**Locating the strain along [0001] under uniaxial stress at which Ti2InN (P6_3/mmc) attains a given density**

The aim of this series is to determine at which strain along [0001] under uniaxial stress the density of Ti2InN (P6_3/mmc) reaches 6.545 g/cm³, within 0.006 g/cm³. Calculations with r2SCAN in the unnamed plane-wave code are used to answer this. Runs are possible at -1.5, 0, +1.5 and +3 % and at no other settings.

The initial run was made at 0 % and produced 6.515 g/cm³. The value obtained so far is too low. Since stretching a crystal usually lowers its density, the next run was made at -1.5 %, which gives 6.542 g/cm³. The search is therefore complete, having required two runs in total.